The question is which of 14 crystals of space group Pm reaches a longitudinal speed of sound of 8.73 km/s, within 0.10 km/s. Each candidate is calculated in turn, with PET-OMat-S in UPET. Table: mean nearest-neighbour distance for each candidate, from earlier calculations.

| candidate | mean nearest-neighbour distance (Å) |
|---|---|
| CoAgPdSn | 2.6688 |
| Zn6Te3Se2S | 2.4952 |
| CoNi3Si3Ge | 2.2986 |
| SiGe | 2.4022 |
| InCuAg4Sn2 | 2.8200 |
| Co3PtGe4 | 2.3825 |
| Al2Ga4P3N3 | 2.0691 |
| NiPd3SiGe3 | 2.4497 |
| Co2Pt2Si3Ge | 2.3281 |
| AlIn2AsN4 | 1.9619 |
| Sr4Ca4GeSn3 | 3.2456 |
| TiSiC2 | 1.9374 |
| Sc2AlGa4InAs8 | 2.5191 |
| Ta2CrMoP4 | 2.4509 |

Guide for the search: in earlier results for crystals of space group Pm, the longitudinal speed of sound is mostly lower where the mean nearest-neighbour distance is larger.

The first candidate, Co2Pt2Si3Ge, gives 5.21 km/s.

Too low. So the next candidate has a smaller mean nearest-neighbour distance. This is TiSiC2, at 1.9374 Å. Result: 8.68 km/s.

The result is within the tolerance. This crystal is the answer. The search took two runs.